**Finding the biaxial strain in the (001) plane that gives La3NbO7 (Cmcm) a chosen mean nearest-neighbour distance**

Let's find the biaxial strain in the (001) plane at which the mean nearest-neighbour distance of La3NbO7 (Cmcm) hits 2.1268 Å, within 0.0020 Å. We use VASP 6.6.1 with r2SCAN for each run. The settings we can run are -3.6, -2.4, -1.2 and 0 %, and those are the only ones available to us.

At -2.4 %, our first calculation comes out at 2.1379 Å.

The result is too high. It helps to recall that stretching a crystal usually moves its atoms apart. Following that, we try -3.6 %, which gives 2.1269 Å.

This result is close enough to the target of 2.1268 Å, which ends the search.